Calculations with PW91 in GPAW were used to find, among 10 films that contain cadmium, one whose ionisation energy is 4.9 eV, within 0.1 eV. One candidate was calculated at a time. All structures used here had first been relaxed with PBE. From earlier calculations, the following values of band gap are available for the candidates:

```
candidate           crystal structure                    film  band gap (eV)
MgZnCd2Te4(010)                    Cm                   9.2 Å            1.7
ZnCd2SeS2(010)                   Imm2                   4.1 Å            2.0
ZrCdSeC(11-20)                   P3m1                   8.0 Å            0.9
ZnCd3Te2Se2(010)                   Cm                   6.6 Å            1.5
Cd2Si2SbAs3(11-20)                  –  8 Å, Sb at the surface            0.2
CdTe(10-10)                  wurtzite                  16.1 Å            1.1
ZnCdSeS(11-20)                   P3m1                   8.2 Å            1.9
ZnCd2Te3(11-20)                  P3m1                   9.2 Å            1.4
Cd2Si2BiAs3(11-20)                  –  8 Å, Bi at the surface            0.2
CdS(110)                  zinc blende                   4.2 Å            2.2
```

In the search, use was made of earlier results for films that contain cadmium, which show that a higher ionisation energy is mostly found together with a larger band gap. The first candidate taken was Cd2Si2BiAs3(11-20), and its ionisation energy came out as 4.3 eV. Too low, so the search moved to a larger band gap, choosing CdTe(10-10) at 1.1 eV. It gave 5.4 eV. From a straight line through the last two results, a band gap of about 0.7 eV would be needed. ZrCdSeC(11-20), with 0.9 eV, is the closest of those left and gave 4.7 eV. No crystal meeting the criteria was identified in three runs. A band gap in the range 0.9 eV to 1.1 eV is indicated by the results and by the rule used for the search, but no candidate that has not yet been tried lies in that range. The best result, 4.7 eV, was obtained for ZrCdSeC(11-20).